The aim is to find the biaxial strain in the (0001) plane that gives Ga2TeSe (P3m1) a volume per atom of 27.17 Å³, to within 0.04 Å³. Runs with MACE-MPA-0+D3(BJ) in MACE settle the question. Runs are available only at the following settings: -0.8, 0, +0.8 and +1.6 %.

A first run at 0 % yields 26.86 Å³. Going to +1.6 % is the natural next step, because the value is too low and stretching a crystal usually gives it more volume. The run at +1.6 % gives 27.42 Å³.

The last two runs, joined by a straight line, give an estimate of about +0.89 %. The next run therefore goes to +0.8 %, the nearest available setting, giving 27.14 Å³. That is within the tolerance of the target, so the search ends after three runs in total.